The question is which pressure gives GaB3As2N2 (Pmm2) a minimum direct gap of 0.513 eV, with a tolerance of 0.030 eV. rev-vdW-DF2 calculations in Quantum ESPRESSO settle it. Only the settings 0, 2, 4 and 8 GPa are available for calculation, and no values in between can be run.

The first run, at 0 GPa, gives 1.025 eV. The opening run, at the extreme setting, gave a value above the target. That leaves settings on a single side, and 4 GPa came next, with a result of 0.683 eV. Still short of the target in the right direction, the search continues at 8 GPa. It gives 0.519 eV. This is within the tolerance. The search is complete after three runs.